## Pressure as a control parameter for the density of Bi2SeO2 (I4/mmm)

The pressure at which the density of Bi2SeO2 (I4/mmm) reaches 9.16 g/cm³, within 0.03 g/cm³, was determined from PBE calculations performed with CP2K. Runs can be performed only at the settings 0, 1.5, 3 and 4.5 GPa, and no intermediate values are accessible.

At 0 GPa, a value of 9.00 g/cm³ was obtained. The value obtained so far was too low. Since pressure raises the density, the search moved to 1.5 GPa, which gave 9.18 g/cm³.

The search was completed after two runs, the setting 1.5 GPa giving 9.18 g/cm³, which satisfies the target. Exactly 9.16 g/cm³ would be reached at approximately 1.33 GPa, as estimated by interpolation between the runs.